# Setting the pressure so that Pb2TeSe (R-3m) has the required mean nearest-neighbour distance

We seek the pressure at which Pb2TeSe (R-3m) has a mean nearest-neighbour distance of 3.114 Å (tolerance 0.002 Å). The mean nearest-neighbour distance is calculated with AM05, using SIESTA. Only 0, 0.5, 1 and 2 GPa may be used as settings for the runs.

The first run, at 0 GPa, gives 3.134 Å. The current result is too high. Given that pressure usually brings the atoms closer together, 1 GPa is the sensible next choice, and it yields 3.113 Å. The result agrees with the target of 3.114 Å within the tolerance, so no further runs are needed. By interpolation, the setting for exactly 3.114 Å is about 0.952 GPa.